Searching films with (11-20) faces for one with a wanted surface energy

You wanted to know which of the 10 films with (11-20) faces has a surface energy of 0.378 J/m², within 0.080 J/m². Since the surface energy has to be calculated for one candidate at a time, I ran them one after another with PET-OMat-S+D3(BJ) in UPET.

The following table gives the mean nearest-neighbour distance of all the candidates, as found in earlier calculations.

| candidate | crystal structure | film | mean nearest-neighbour distance (Å) |
|---|---|---|---|
| RbGdS2(11-20) | R-3m | 8.1 Å | 2.81 |
| Zn2TeSe(11-20) | R3m | 6.2 Å | 2.47 |
| LiNbO3(11-20) | R3c | 5.1 Å | 1.87 |
| Zn3CdSe2S2(11-20) | P3m1 | 4.0 Å | 2.34 |
| LiGdSe2(11-20) | R-3m | 8.1 Å | 2.62 |
| MgZnCd3Te5(11-20) | R3m | 9.0 Å | 2.73 |
| CdSnO3(11-20) | R-3 | 11.0 Å | 2.09 |
| Zr2Pt2SiGe(11-20) | R3m | 8.7 Å | 2.57 |
| GaAlN2(11-20) | P3m1 | 9.5 Å | 1.87 |
| HgCdTe2(11-20) | R3m | 4.6 Å | 2.77 |

Among films with (11-20) faces, a larger mean nearest-neighbour distance has mostly gone with a lower surface energy in earlier results, which helped decide which candidate to try.

To begin with I took LiNbO3(11-20), which gave 1.128 J/m².

To bring the value down, the next candidate needed a larger mean nearest-neighbour distance, so I took Zn3CdSe2S2(11-20) (2.34 Å), which gave 0.420 J/m².

That matches 0.378 J/m², so this crystal is the one the search was after.